The question was which of these 11 crystals that contain nitrogen reaches a band gap of 3.30 eV, give or take 0.10 eV. I worked through them one by one with r2SCAN+rVV10 in the unnamed code. I already had the mean atomic mass for all of them:

| candidate | structure | mean atomic mass (u) |
|---|---|---|
| Al2GaN3 | Imm2 | 28 |
| AlN | zinc blende | 20 |
| LaTiO2N | P1 | 47 |
| MgGeN2 | Pna2_1 | 31 |
| GaN | Cmcm | 42 |
| GaN | zinc blende | 42 |
| AlN | Fm-3m | 20 |
| LaN | rock salt | 76 |
| Be3N2 | P6_3/mmc | 11 |
| GaN | rock salt | 42 |
| CrN | R-3m | 33 |

The choice was guided by earlier results on crystals that contain nitrogen: those with a higher mean atomic mass mostly have a smaller band gap. For AlN (zinc blende), my first calculation, I got 3.89 eV. That was too high. I tried Al2GaN3 next, with a mean atomic mass of 28 u, which is higher, and found 3.82 eV. The result exceeded the target, and a candidate with a higher mean atomic mass was chosen, CrN at 33 u. This gave 0.29 eV. Following a straight line through the last two results, the target lies at a mean atomic mass of about 29 u. The nearest crystal left is MgGeN2 (31 u), and its result was 3.34 eV. That makes this the crystal I was after, matching 3.30 eV closely enough.